Calculations with r2SCAN in the unnamed code are used to find the strain along [110] under uniaxial stress at which NbAs (I4_1md) has a density of 8.009 g/cm³, to within 0.005 g/cm³. At settings other than -2.25, -1.5, -0.75 and 0 %, no runs could be done.

The search begins at 0 %, and the result there is 7.919 g/cm³. Up to this point the value was too low. It is known that stretching a crystal usually lowers its density, so the search moved to -0.75 % and obtained 7.952 g/cm³. A straight line through the last two runs reaches the target at about -2.05 %. The nearest available setting is -2.25 %, which gives 8.009 g/cm³. This meets the target within the tolerance, which ended the search.